The question is which biaxial strain in the (001) plane gives CsCdF3 (cubic perovskite) an in-plane stress of 1.831 GPa, allowing a deviation of 0.200 GPa. I answer it with GPAW 26.7.0, at the PBEsol level. Only the settings -2, -1, +1 and +2 % are open to calculation.

Beginning with -2 %, I get -2.808 GPa. With the value too low at this point, I use the fact that more stretching needs more tensile stress. Accordingly I run -1 % next, which gives -1.330 GPa. From the last two runs, a straight line points to about +1.1 %. At +1 %, the nearest available setting, the result is 1.166 GPa. Drawing a straight line through the two latest results, I expect the target at roughly +1.5 %. The nearest setting I can use is +2 %. It gives 2.210 GPa. I end the search without a match. Between +1 % and +2 %, two neighbouring settings, the result passes 1.831 GPa, yet both fall outside the tolerance. Of the two, +2 % comes closest with 2.210 GPa. Interpolating linearly, I place the target at about +1.6 %.